To find which of 9 crystals that contain zirconium reaches an elastic constant C12 of 117.1 GPa within 2.0 GPa, the candidates are calculated one by one with rigid-ion Morse in LAMMPS. From earlier calculations, the volume per atom is available for every candidate. These values appear in the table that follows.

| candidate | volume per atom (Å³) |
|---|---|
| CaZrAl2O6 (P4/mmm) | 9.82 |
| Sr2ZrSnO6 (P4/m) | 13.77 |
| Sr2ZrTiO6 (P4/mmm) | 13.21 |
| ZrTiCo2O6 (R3) | 11.27 |
| BaSrZrGeO6 (F-43m) | 12.95 |
| BaSrZrSnO6 (P4/mmm) | 14.19 |
| Mg4ZrSnO8 (F-43m) | 11.94 |
| ZrTiMn2O6 (R3) | 11.74 |
| BaZrO3 (cubic perovskite) | 14.78 |

As earlier results for crystals that contain zirconium show, those with a larger volume per atom tend to have a lower elastic constant C12, which serves as a guide in choosing candidates.

1. The first candidate is CaZrAl2O6, with an elastic constant C12 of 192.8 GPa.
2. Since the value is too high, a crystal with a larger volume per atom is chosen next. This is BaSrZrGeO6, with 12.95 Å³, and it gives 135.8 GPa.
3. A straight line through the last two results puts the target at a volume per atom of about 13.98 Å³. Of the candidates left, BaSrZrSnO6 comes nearest at 14.19 Å³, and it gives 85.2 GPa.
4. According to a linear estimate from the last two results, the target lies at a volume per atom of about 13.41 Å³. Among those left, Sr2ZrTiO6 is nearest (13.21 Å³) and gives 117.4 GPa.

This crystal is therefore the one that was sought.